To find the biaxial strain in the (0001) plane giving Se (P3_121) a density of 5.57 g/cm³ (tolerance 0.02 g/cm³), a series of PBE+D3(BJ) calculations was run in VASP 6.6.1. Only the settings -2.4, -1.2, 0, +1.2 and +2.4 % can be run.

At 0 %, the calculated value is 5.37 g/cm³. The last value is too low. Because stretching a crystal usually lowers its density, the search moves to −1.2 %. The result there is 5.46 g/cm³. The linear estimate is −2.7 %. The next run is therefore at −2.4 %, and it gives 5.56 g/cm³. This meets the target: at −2.4 % the value is 5.56 g/cm³, after three runs in total.